### On the choice of biaxial strain in the (0001) plane that gives WMoSe4 (P-6m2) a desired volume per atom

We ask what biaxial strain in the (0001) plane brings the volume per atom of WMoSe4 (P-6m2) to 19.9 Å³, allowing a deviation of 0.1 Å³. The answer is sought through calculations with GFN1-xTB in tblite. Only the settings 0, +1.5, +3 and +4.5 % are open to calculation, which means that the value in question has to be located within this fixed set.

The search opens with a run at 0 %, which gives 19.3 Å³. It is known that stretching a crystal usually gives it more volume. With the current value too low, this fixes the side on which the search must continue, and the run with +3 % returned 20.4 Å³.

Drawing a straight line through the last two points, one expects the target near +1.6 %. The run at +1.5 %, the nearest setting to this, yields 19.9 Å³. That meets the target. The setting sought is +1.5 %, with a result of 19.9 Å³, found in three runs.

All of these calculations are gathered in the table that follows, in the order in which they were performed.

| strain (%) | volume per atom (Å³) |
|---|---|
| 0 | 19.3 |
| 3 | 20.4 |
| 1.5 | 19.9 |